Finding a crystal with a target maximum zone-centre phonon frequency without LO shift among crystals of space group R-3m that contain platinum

This search asks which of 9 crystals of space group R-3m that contain platinum reaches a maximum zone-centre phonon frequency without LO shift of 254.4 cm⁻¹, with a tolerance of 4.0 cm⁻¹. The calculations use EAM in LAMMPS 22 Jul 2025 and treat the candidates one by one. Before we start, it helps to look at what earlier calculations tell us. The following table gives the bulk modulus for each candidate.

```
candidate  bulk modulus (GPa)
Al2Co5Pt                186.1
CoNiPt2                 222.0
FeNi2Pt2                170.6
Cu3Pt2                  156.1
Cu6Pt                   137.9
Pd2Pt3                  269.5
PdPt3                   272.8
Al2Cu5Pt                 98.1
CoNi2Pt                 182.6
```

We can let earlier results guide the search. Among crystals of space group R-3m that contain platinum, those with a higher bulk modulus have mostly shown a lower maximum zone-centre phonon frequency without LO shift. A first calculation for PdPt3 gives 184.0 cm⁻¹. To bring the value up toward the target, we pick a crystal with a lower bulk modulus, namely Al2Co5Pt with 186.1 GPa. It yields 336.6 cm⁻¹. A linear estimate from the last two results gives a bulk modulus of about 232.8 GPa. The closest remaining candidate is CoNiPt2, at 222.0 GPa. The result is 253.1 cm⁻¹. With this result we have found the crystal we were after, and no further calculations are needed. In total, the search for 254.4 cm⁻¹ took three runs.